Among 8 films with (010) faces, we look for an electron affinity of 5.020 eV, allowing 0.060 eV. Candidates are calculated one after another with PBEsol in GPAW 26.7.0.

We start from the band gap of the candidates, as found in earlier calculations.

<table>
<tr><th>candidate</th><th>crystal structure</th><th>film</th><th>band gap (eV)</th></tr>
<tr><td>BaCSNCl(010)</td><td>P2_1/m</td><td>4.6 Å</td><td>4.138</td></tr>
<tr><td>Si2Ge3Sn(010)</td><td>Cm</td><td>4.0 Å, H-capped</td><td>1.898</td></tr>
<tr><td>Al2GaSb3(010)</td><td>Imm2</td><td>19.6 Å</td><td>0.606</td></tr>
<tr><td>AgBiO2(010)</td><td>C2/m</td><td>3.5 Å</td><td>1.975</td></tr>
<tr><td>Mg2CdO3(010)</td><td>Immm</td><td>8.9 Å</td><td>1.832</td></tr>
<tr><td>GaAlAs2(010)</td><td>Cm</td><td>10.1 Å</td><td>0.689</td></tr>
<tr><td>AlGa4InAs6(010)</td><td>Cm</td><td>6.1 Å</td><td>0.223</td></tr>
<tr><td>Al5InN6(010)</td><td>C2/m</td><td>8.9 Å</td><td>0.265</td></tr>
</table>

We are guided by a trend from earlier results for films with (010) faces: a larger band gap mostly comes with a smaller electron affinity.

The first result, for GaAlAs2(010), is 4.469 eV.

The value is too low, and AlGa4InAs6(010), having a smaller band gap of 0.223 eV, is therefore examined. It gives 4.979 eV.

This crystal fits the search, and no further candidates need to be checked.